Finding the number of layers that gives GaSe (P6_3mc) a chosen ionisation energy

We want to find the number of layers at which GaSe (P6_3mc) has an ionisation energy of 5.32 eV, with a tolerance of 0.03 eV. To do this, we run PBE+D3(BJ) calculations in GPAW at several settings. The available settings are 1, 2, 3 and 4 layers. Any answer therefore has to be one of these values.

At 2 layers, the starting point, the calculation yields 5.49 eV.

That is higher than we want. One run alone does not show which way the setting should change, so a second run follows at 3 layers, giving 5.32 eV.

This result meets the target within the tolerance, so we stopped the search at this point.